### Finding the biaxial strain in the (001) plane that gives Ga5SbAs2P2 (Cm) a set mean nearest-neighbour distance

The task was to find the biaxial strain in the (001) plane that brought the mean nearest-neighbour distance of Ga5SbAs2P2 (Cm) to 2.3728 Å, within 0.0020 Å. Calculations were done with PBEsol in VASP 6.6.1. The available runs covered -4.5, -3, -1.5 and 0 % and no other settings.

At 0 %, the first result was 2.4009 Å.

The result so far was too high. It is known that stretching a crystal usually moves its atoms apart, so -3 % was chosen next and gave 2.3731 Å. The value was within the tolerance, which ended the search.